Sought is a crystal among 11 crystals with the bcc structure whose elastic constant C11 lies within 8.00 GPa of 115.15 GPa. Calculations use SevenNet-0 in SevenNet, one candidate after another.

Known volumes per atom of the candidates, from earlier calculations, are listed below.

```
candidate  volume per atom (Å³)
Na                         37.2
Mg                         22.8
Bi                         31.8
Au                         18.3
Sc                         24.8
Ca                         41.6
K                          75.7
W                          16.2
Mn                         11.0
Nb                         18.3
Li                         20.1
```

Earlier results for crystals with the bcc structure show that those with a larger volume per atom mostly have a lower elastic constant C11. This guides the choice of the next candidate.

1. The first candidate is W, with an elastic constant C11 of 366.93 GPa.
2. Since the value is too high, the search moves to a larger volume per atom. The choice is Ca (41.6 Å³), which gives 15.37 GPa.
3. Drawing a straight line through the last two results gives a volume per atom of about 34.4 Å³ for the target. Next, then, is Bi (31.8 Å³), with 50.77 GPa.
4. Since the value is too low, the search moves to a smaller volume per atom. The choice is Mg (22.8 Å³), which gives 30.74 GPa.
5. With Mg, the result moved away from the target, which the rule of thumb did not predict. Volume per atom is not everything, and the search continues. To bring the value up, Au is taken next, since its volume per atom is smaller (18.3 Å³). The result is 113.95 GPa.

That matches the target of 115.15 GPa, and the search stops after five runs.